We want to know the biaxial strain in the (001) plane for which the density of Sc3Ga2N5 (C2/m) comes to 5.54 g/cm³ within 0.01 g/cm³. Calculations with MACE-MPA-0+D3(BJ), carried out in MACE 0.3.16, will tell us. The set of possible settings is fixed: runs can be made at -2.25, -1.5, -0.75 and 0 %, but not at any other value.

We begin with a run at -2.25 %, which gives 5.59 g/cm³. Our current result is too high, and we know that stretching a crystal usually lowers its density. This tells us which side of the range to search, and the next run, with -0.75 %, gives 5.49 g/cm³. A linear estimate from the last two runs puts the target at roughly -1.50 %. The nearest setting available is -1.5 %, which gives 5.54 g/cm³. The result is within the accepted tolerance, so we can stop.